# The pressure at which GaB3N4 (Imm2) reaches a target band gap

The band gap of GaB3N4 (Imm2) is calculated at several values of pressure with LDA in GPAW, until it reaches 0.98 eV to within 0.04 eV. All structures used here had previously been relaxed with r2SCAN+D3(BJ). Calculations are available only at 0, 2, 4, 6 and 8 GPa.

At 0 GPa, the first calculation gives 1.42 eV. A value above the target from the first run, taken at an end of the range, leaves only one direction open. Next in that direction is 2 GPa, with a result of 1.18 eV. On a linear estimate from the two latest runs, the target lies near 3.7 GPa. The nearest setting is 4 GPa, giving 0.99 eV. The result is within the tolerance, and no further runs are needed.